Tuning the maximum zone-centre phonon frequency without LO shift of GaB2As3 (Imm2) by biaxial strain in the (001) plane

Calculations (PET-OMat-S, UPET) are used to find at which biaxial strain in the (001) plane the maximum zone-centre phonon frequency without LO shift of GaB2As3 (Imm2) equals 616 cm⁻¹, to within 1 cm⁻¹. Only the settings -0.5, 0, +0.5 and +1 % are available for calculation.

At 0 %, 620 cm⁻¹ is obtained.

Above target. To learn the direction, +0.5 % is tried next: 616 cm⁻¹. The result lies within the tolerance of the target, so the search was ended after two runs.